### Target Young's modulus within a set of crystals that contain strontium

Which of 8 crystals that contain strontium has a Young's modulus of 80 GPa, within 5 GPa? To answer this, candidates are calculated one after another using MACE-MPA-0 in MACE 0.3.16.

The candidates and their mean nearest-neighbour distance, as obtained in earlier calculations, are tabulated below.

| candidate | mean nearest-neighbour distance (Å) |
|---|---|
| SrNb2SnO6 (P4/mmm) | 2.2077 |
| Ba3SrBiSb (Imm2) | 3.5795 |
| SrZr2SnO6 (Pmm2) | 2.1509 |
| SrCaAl4Si4 (P2/m) | 2.6305 |
| SrCaTa2O6 (P4/mmm) | 2.1818 |
| SrSi2Sn2 (P-3m1) | 2.8201 |
| Sr6GeSnO2 (Imm2) | 2.7114 |
| BaSrZr2O6 (Fm-3m) | 2.2885 |

For crystals that contain strontium, previous results indicate that the Young's modulus is mostly lower where the mean nearest-neighbour distance is larger, and the search makes use of this. Starting with SrZr2SnO6 gives a Young's modulus of 133 GPa. Since the result is above the target, SrCaAl4Si4 is chosen next for its larger mean nearest-neighbour distance of 2.6305 Å. Its result is 80 GPa. The result is within tolerance of the target, which identifies this as the crystal sought.